The task is to find, among 10 crystals that contain hafnium, one with an electronic permittivity of 4.02 ± 0.10. Candidates are calculated one after another with PBEsol in Quantum ESPRESSO. Before these calculations, the crystal structures had been relaxed with PBE.

The following values of band gap come from earlier calculations on the candidates.

```json
[
  {"candidate": "HfTiO4 (F-43m)", "band gap (eV)": 4.02},
  {"candidate": "HfO2 (Pca2_1)", "band gap (eV)": 4.37},
  {"candidate": "ZrHfO4 (P-4m2)", "band gap (eV)": 4.22},
  {"candidate": "HfPtSi (half-Heusler)", "band gap (eV)": 1.25},
  {"candidate": "Mg4HfN4 (P-43m)", "band gap (eV)": 2.24},
  {"candidate": "HfGeO4 (Cmmm)", "band gap (eV)": 1.47},
  {"candidate": "Li2HfF6 (P-31m)", "band gap (eV)": 7.64},
  {"candidate": "HfO2 (I4_1/amd)", "band gap (eV)": 4.48},
  {"candidate": "HfSnO4 (P-4m2)", "band gap (eV)": 1.69},
  {"candidate": "ZrHfO4 (I-4m2)", "band gap (eV)": 4.01}
]
```

A guide for the search comes from earlier results for crystals that contain hafnium. Within this group, a larger band gap mostly goes with a lower electronic permittivity.

Starting with Mg4HfN4, the calculated electronic permittivity is 5.66.

The value is too high, so the search turns to a larger band gap: ZrHfO4 (I-4m2), at 4.01 eV, gives 4.27.

From the last two points, a straight line suggests a band gap of about 4.33 eV. Among those left, HfO2 (Pca2_1) is closest at 4.37 eV. Its result is 4.96.

This runs against the rule of thumb: the result for HfO2 (Pca2_1) lies further from the target. The band gap is therefore not the only thing that matters, and the search proceeds. Since the value is too high, the next crystal should have a larger band gap. The choice is HfO2 (I4_1/amd), at 4.48 eV, and it yields 4.06.

The deviation is within the tolerance. The crystal sought has therefore been found after four runs.